Among 13 films that contain phosphorus, one with a minimum direct gap of 1.169 eV, within 0.040 eV, was sought. Candidates were calculated one after another with PBE, using the unnamed code.

Earlier calculations had given the mean nearest-neighbour distance for each candidate, listed in the table below.

```
candidate	crystal structure	film	mean nearest-neighbour distance (Å)
In2SbP(11-20)	P3m1	8.9 Å	2.6288
B7As2P5(110)	–	11 Å, As at the surface	1.9473
Ga2In3As2P3(010)	Cm	4.1 Å	2.4126
In5AsP4(11-20)	R3m	6.4 Å	2.5707
GaP(110)	zinc blende	11.7 Å	2.3626
BaCdPF(100)	P4/nmm	13.1 Å	2.6150
AuPS4(100)	I-4	6.6 Å	2.1191
Ga4SbAs2P(010)	Cm	8.2 Å	2.4464
Al5As2P3(11-20)	R3m	4.0 Å	2.3390
AlGa2SbP2(010)	–	12 Å, Sb at the surface	2.3959
Al2GaIn2P5(11-20)	R3m	8.0 Å	2.3947
Al2AsP(11-20)	R3m	7.9 Å	2.3879
AlTlAsP(010)	Pm	14.6 Å	2.4650
```

In earlier results for films that contain phosphorus, those with a larger mean nearest-neighbour distance tended to have a smaller minimum direct gap. Candidates were chosen with this in mind.

The first candidate was In5AsP4(11-20), whose minimum direct gap came out as 0.924 eV.

Since the value fell short of the target, the next candidate was AlTlAsP(010), with a smaller mean nearest-neighbour distance of 2.4650 Å. Its result was 0.723 eV.

Against expectation, AlTlAsP(010) moved the result away from the target, showing that the mean nearest-neighbour distance did not settle the matter. A candidate with a smaller mean nearest-neighbour distance was needed because the result was too low. Al5As2P3(11-20), with 2.3390 Å, gave 2.206 eV.

A linear estimate from the last two results placed the target near a mean nearest-neighbour distance of 2.4271 Å. The closest candidate left was Ga2In3As2P3(010), with 2.4126 Å, which gave 1.847 eV.

The result was too high, so a crystal with a larger mean nearest-neighbour distance was taken next: Ga4SbAs2P(010), whose mean nearest-neighbour distance is 2.4464 Å. It gave 1.164 eV.

The crystal therefore met the requirement, and the search stopped here.